Using VASP with PBEsol, I looked for the biaxial strain in the (0001) plane at which the static permittivity of Mg2ZnO3 (P-3m1) came to 13.8, allowing a deviation of 0.2. The calculations could only be run at 0, +1, +2 and +3 %.

Starting at +1 %, I got 14.7. This was too high. With only one result I could not tell which way to move, so the second run was at +3 %, giving 17.2. A straight line through the last two runs reached the target at about +0.3 %. The nearest available setting was 0 %, which gave 13.9. With that run inside the tolerance, the search was complete after three runs.